Using WC in SIESTA 5.4.2, I calculate the electron affinity of 12 films that contain magnesium one at a time until one reaches 4.4 eV within 0.1 eV. Before these calculations, I relaxed the crystal structures with PBEsol. Earlier calculations provide the band gap for all candidates, as follows.

```
candidate           crystal structure                     film  band gap (eV)
MgO(10-10)                          –  12 Å, Mg at the surface          3.240
MgSiAs2(110)                    I-42d                   12.6 Å          0.972
MgSiO3(100)                      C2/m                   10.3 Å          3.091
MgGeO3(100)                      C2/m                   21.3 Å          1.929
MgCd4Te2Se3(11-20)                R3m                    4.4 Å          2.371
Mg3Zn2O5(110)                  I4/mmm                    8.5 Å          2.076
Mg3ZnO4(10-10)                      –  12 Å, Zn at the surface          2.355
MgZn2O3(100)                   Cmc2_1                    9.7 Å          2.036
MgTaNbO6(001)                 P-42_1m                    9.2 Å          1.786
Mg3Br4F2(100)                  I4/mmm                    3.9 Å          2.775
Mg2Zn3S5(11-20)                   R3m                    7.7 Å          3.071
MgCdTe2(11-20)                   P3m1                    9.2 Å          2.265
```

In earlier results for films that contain magnesium, the electron affinity mostly went down when the band gap went up. This guides the search.

The search begins with Mg3ZnO4(10-10). Its electron affinity is 3.4 eV. Too low, so I move to a smaller band gap and pick MgTaNbO6(001) (1.786 eV). The result is 5.7 eV. From the last two results, a linear estimate puts the target at a band gap of about 2.108 eV. Among the remaining crystals, Mg3Zn2O5(110) is closest with 2.076 eV. It gives 2.6 eV. Drawing a straight line through the last two points, I expect the target near a band gap of 1.908 eV. I take MgGeO3(100), at 1.929 eV the nearest one left, and get 4.6 eV. A straight line through the last two results puts the target at a band gap of about 1.944 eV. Of the candidates left, MgZn2O3(100) comes nearest, with 2.036 eV, and it gives 4.4 eV. This is the crystal I was looking for, so the search ends here.